Calculations with PBEsol in the unnamed code are used to locate the thickness of a film with (100) faces at which the mean nearest-neighbour distance of Zn5Te2S3 (C2) reaches 2.3416 Å to within 0.0030 Å. Runs are limited to 4.5, 8.9, 13.4 and 17.8 Å, and no intermediate settings are available.

The initial calculation at 8.9 Å yields 2.3169 Å. Because this is below the target and one run cannot show the trend, a second run at 13.4 Å is needed. It yields 2.3401 Å. This lies within the tolerance, and the search is complete after two runs in total.